Adjusting the share of Zn replaced by Cd to obtain the required band gap in MgZn3O4 (Amm2)

The aim is to find the share of Zn replaced by Cd at which the band gap of MgZn3O4 (Amm2) reaches 0.7 eV, to within 0.1 eV. This is answered with r2SCAN calculations in VASP 6.6.1. Only the settings 0, 33.3, 66.7 and 100 % are available for these runs.

A first calculation at 0 % returns 1.8 eV. The first run was made at one end of the range of settings, and its value came out too high. Only settings on one side of it therefore remain, so 66.7 % was run next, giving 1.0 eV. On a linear estimate from the two most recent runs, the target lies near 92 %. A run at 100 %, the nearest available setting, gives 0.7 eV. This is within tolerance of the target, so the search ends here.